## Setting the bulk modulus of NiSi2 (fluorite) by share of Si replaced by Ge

At what share of Si replaced by Ge does the bulk modulus of NiSi2 (fluorite) reach 135.32 GPa, within 1.00 GPa? Calculations with r2SCAN in VASP answer this. Runs are possible only at 0, 37.5, 50, 75 and 100 %.

Start at 0 %. This gives 159.18 GPa. The value from the first run is too high. That run used an extreme setting, so every remaining setting lies on one side. We try 37.5 % next and get 140.71 GPa. Assuming a straight line through the last two runs, the target falls at about 48 %. The nearest setting, 50 %, gives 138.37 GPa. A straight line through the last two results points to 66 %. The nearest setting we can use is 75 %. It gives 132.88 GPa. Result of the search: no setting fits. 135.32 GPa sits between the values for the neighbours 50 % and 75 %, and both are too far off. The nearer is 75 %, at 132.88 GPa. Joining the two results by a straight line gives about 64 %.